This protocol describes a search for the pressure at which the density of AgAu4Pd (P-6m2) equals 17.3 g/cm³ within 0.1 g/cm³. All runs use PBEsol in SIESTA. The runs can only be carried out at the following settings: 0, 3, 6, 9 and 12 GPa.

Run 1 is made at 0 GPa. Result: 16.3 g/cm³. Known from physics: pressure raises the density. With the current value too low, the search moves to 6 GPa and obtains 16.9 g/cm³.

The last two runs, joined by a straight line, point to roughly 10.0 GPa. At 9 GPa, the nearest setting available, the result is 17.2 g/cm³. The result is within the tolerance, which completes the search. In total we made three runs.